## Searching crystals that contain silicon for a target transverse speed of sound

We look among 11 crystals that contain silicon for a transverse speed of sound of 3.7 km/s within 0.1 km/s, calculating one candidate after another with PBEsol in the unnamed code.

The table lists the volume per atom of every candidate, as known from earlier calculations.

```
candidate	volume per atom (Å³)
SiGe (Imm2)	21.279
SnSiO4 (I4_1md)	10.019
ThSi (NiAs type)	27.183
Si9Ge2Sn (P31m)	21.429
TiSiGeSnO8 (Imm2)	9.927
SrZrSi2 (Amm2)	21.887
Si4SnC5 (I-4)	11.256
Nb2Si2C3 (I4/mmm)	11.169
Ti3SiC2 (P6_3/mmc)	11.744
Mo2SiGe (Cmmm)	14.675
HfZn4SiO8 (I-4)	12.357
```

The choice is guided by earlier results for crystals that contain silicon: a larger volume per atom mostly means a lower transverse speed of sound.

First: Ti3SiC2, giving 5.7 km/s.

Too high. Next is SiGe, whose volume per atom is larger (21.279 Å³). Result: 3.8 km/s.

This is the crystal sought. The search took two runs.